At which biaxial strain in the (0001) plane does the mean nearest-neighbour distance of Sc2Ga2InN5 (R-3m) reach 2.228 Å, within 0.001 Å? We answer this with calculations using PBE in Quantum ESPRESSO. Runs are available at 0, +0.75, +1.5 and +2.25 % and at no other settings.

To begin, we try 0 %. The result is 2.209 Å. A value that is too low can be corrected with some basic physics: stretching a crystal usually moves its atoms apart. So we move to +1.5 %. This gives 2.228 Å. This result is close enough to the target, so the search stops after two runs.